## Search over share of Ge replaced by C for a target density of Si5Ge3 (P-43m)

The question addressed is at which share of Ge replaced by C the density of Si5Ge3 (P-43m) reaches 3.49 g/cm³, within 0.02 g/cm³. This is answered by PBEsol calculations in VASP 6.6.1. Calculations can be carried out only at the following settings: 0, 33.3, 66.7 and 100 %.

A first run was made at 66.7 %, giving 3.34 g/cm³. As the value is too low and the direction could not yet be judged, a second run was carried out at 33.3 %. A value of 3.50 g/cm³ was obtained. The result lies within the tolerance of the target, and no further runs are made. In total, two runs were required.